At which biaxial strain in the (0001) plane does the density of SiGe3 (P3m1) come to 4.52 g/cm³, within 0.01 g/cm³? The question is addressed by calculations with r2SCAN, carried out in the unnamed plane-wave code. Because the runs were restricted to -1.5, -0.75, 0, +0.75 and +1.5 %, intermediate settings are not considered here.

The first run, at +0.75 %, gives 4.58 g/cm³. It is known that stretching a crystal usually lowers its density. With the current value too high, the search therefore continues at +1.5 %, where the result is 4.52 g/cm³. This lies within the tolerance, and the search ends.